We want a crystal among 11 crystals that contain niobium whose shear modulus is 146 GPa to within 5 GPa. Each candidate is calculated separately with PET-OMAD-S in UPET. Each candidate's formation energy is already available from earlier calculations, as shown here.

| candidate | structure | formation energy (eV/atom) |
|---|---|---|
| Hf2Ta2NbC5 | Imm2 | -0.8454 |
| ZrHfTi2Nb2N6 | P3m1 | -1.6863 |
| ScNbVMo | Pm | 0.1331 |
| Hf2NbCN2 | I4mm | -1.4399 |
| TiNbAl10 | R-3 | -0.2251 |
| Hf3Ti2NbN6 | C2/m | -1.8087 |
| Nb4AsP3 | C2 | -1.0016 |
| BaNbAg2Sb4 | P4mm | -0.2431 |
| HfNbAl6 | Cmmm | -0.3935 |
| TaNbRuW | F-43m | -0.1044 |
| Hf2NbCN2 | P3m1 | -1.4974 |

Earlier results for crystals that contain niobium show that those with a higher formation energy mostly have a lower shear modulus. This guides the choice.

1. For BaNbAg2Sb4, the first candidate, the calculated shear modulus is 13 GPa.
2. The result lies below the target. A crystal with a lower formation energy comes next, Hf3Ti2NbN6 (-1.8087 eV/atom), and gives 149 GPa.

That matches the target of 146 GPa, and the search among the crystals stops here.